Picking one of the films that contain niobium by its density of states near the Fermi level

The task is to find a crystal with a density of states near the Fermi level of 0.427 states/eV per atom among 14 films that contain niobium. A result within 0.020 states/eV per atom counts. We run PBEsol in the unnamed plane-wave code, one candidate at a time. We already know the mean nearest-neighbour distance of every candidate from earlier calculations. Here they are.

```
candidate         crystal structure                     film  mean nearest-neighbour distance (Å)
Nb5CN4(110)                    I4/m                    9.9 Å                                2.083
Zr2Nb3Rh5(101)                    –  11 Å, Zr at the surface                                2.686
NbAlMo(11-20)                  P3m1                   11.3 Å                                2.651
TiTa2Nb2N5(100)                C2/m                    3.5 Å                                2.035
Nb2Cu3O8(001)                   P-1                   17.3 Å                                1.886
TaNb4Ru5(100)                  C2/m                   19.9 Å                                2.598
TaNb3V2C6(100)                 C2/m                    9.2 Å                                2.095
Ta2NbW5(100)                 I4/mmm                    4.5 Å                                2.620
HfNbCN(11-20)                   R3m                    7.9 Å                                2.115
TaNbAsP(010)                   Imm2                    5.1 Å                                2.497
Nb2Au3(110)                  I4/mmm                    6.1 Å                                2.790
TiNbGe4(110)                   F222                    6.5 Å                                2.523
Nb2Mo3(110)                    C2/m                   12.7 Å                                2.663
Nb3Si3GeAs2(100)                  –  10 Å, Ge at the surface                                2.566
```

We can use a trend seen in films that contain niobium. Those with a larger mean nearest-neighbour distance mostly have a higher density of states near the Fermi level.

First up: Nb3Si3GeAs2(100). We get a density of states near the Fermi level of 0.559 states/eV per atom.

Above the target, so the next candidate should have a smaller mean nearest-neighbour distance. TaNbAsP(010), at 2.497 Å, gives 0.928 states/eV per atom.

The result for TaNbAsP(010) moved away from the target. This goes against the rule of thumb. So the mean nearest-neighbour distance is not all that counts. We carry on. Since the value exceeds the target, the next candidate should have a smaller mean nearest-neighbour distance. This is Nb2Cu3O8(001), at 1.886 Å, which yields 0.205 states/eV per atom.

From a straight line through the last two results, we expect the target near a mean nearest-neighbour distance of 2.074 Å. Among those left, Nb5CN4(110) is nearest, with 2.083 Å. There we get 0.435 states/eV per atom.

That is our crystal. In total we made four runs.